The aim is to find, among 11 crystals of space group R-3c, one with a maximum zone-centre phonon frequency without LO shift of 406.79 cm⁻¹, within 10.00 cm⁻¹. Candidates are calculated one by one with SevenNet-l3i5 in SevenNet 0.13.0.

Earlier calculations give the volume per atom of each candidate:

```
candidate,volume per atom (Å³)
ScInO3,12.760
YAlS3,19.798
Al2S3,17.538
Sr4ZrO6,16.282
LiBiO3,12.576
Zn3AuSbO6,13.192
ScInSe3,26.605
TiBiO3,12.362
LiNbO3,11.147
KBiO3,15.502
Ga2O3,10.066
```

Among crystals of space group R-3c, a larger volume per atom has mostly gone with a lower maximum zone-centre phonon frequency without LO shift in earlier results. The choice follows this trend. The first candidate is LiNbO3, with a maximum zone-centre phonon frequency without LO shift of 834.19 cm⁻¹. Above the target. ScInSe3 has a larger volume per atom, 26.605 Å³, and gives 225.21 cm⁻¹. The result falls short of the target, so a crystal with a smaller volume per atom follows. YAlS3, with 19.798 Å³, gives 378.63 cm⁻¹. A straight line through the last two results puts the target at a volume per atom of about 18.549 Å³. Al2S3 comes nearest among those left, at 17.538 Å³, and gives 407.50 cm⁻¹. The result lies within the tolerance, so this is the crystal being sought.